## Screening of crystals that contain chlorine for a specified electronic permittivity

This memo sets out a search among 10 crystals that contain chlorine for an electronic permittivity of 2.451 within 0.100, calculating one candidate at a time with PBEsol in Quantum ESPRESSO 7.5.

The band gap of each candidate is known from earlier calculations and is listed below.

| candidate | structure | band gap (eV) |
|---|---|---|
| Li3Cl2F | I4/mmm | 6.02 |
| Rb4ClF3 | Pm-3m | 5.14 |
| TlBiCl4 | Cmmm | 1.51 |
| K4ClF3 | Pm-3m | 5.51 |
| Cs2AgSbCl6 | Fm-3m | 1.12 |
| ZrBN2Cl | I-4m2 | 2.57 |
| Cs4ClF3 | Pm-3m | 4.95 |
| CdCl2 | Pnnm | 2.58 |
| Cs2PdCl6 | Fm-3m | 1.36 |
| Cs4Cl3F | Pm-3m | 4.48 |

The selection draws on earlier results for crystals that contain chlorine, in which a larger band gap has mostly been accompanied by a lower electronic permittivity.

1. The first candidate is TlBiCl4, with an electronic permittivity of 4.132.
2. Since the value is too high, the search moves to a larger band gap and takes Cs4Cl3F (4.48 eV), which yields 2.451.

That matches the target of 2.451, so this is the crystal being looked for.